Task: find the strain along [110] under uniaxial stress at which TeSe (P4/mmm) has a volume per atom of 26.17 Å³, give or take 0.01 Å³. Each run uses PBEsol in GPAW. The available settings are -2.25, -1.5, -0.75 and 0 %. No others can be run.

Run one, at 0 %, returns 26.20 Å³. The current value is too high. It is known that stretching a crystal usually gives it more volume. This points towards -0.75 %, which gives 26.17 Å³. The target is met, so the search finishes.